Finding the biaxial strain in the (0001) plane that gives PtWS4 (P-6m2) a chosen volume per atom

We want to find the biaxial strain in the (0001) plane at which PtWS4 (P-6m2) has a volume per atom of 18.52 Å³, give or take 0.05 Å³. The runs use PBE+D3(BJ) in VASP 6.6.1. Keep in mind that calculations can be run only at -2, -1, 0, +1 and +2 %, so the answer has to be one of these settings.

The search begins at +1 %, with a result of 18.29 Å³. The result so far is too low, and stretching a crystal usually gives it more volume. On that basis the search continues with +2 %, which returns 18.53 Å³. At +2 % we obtain 18.53 Å³, close enough to 18.52 Å³. That ends the search after two runs. Interpolation between the runs puts exactly 18.52 Å³ at roughly +1.96 %.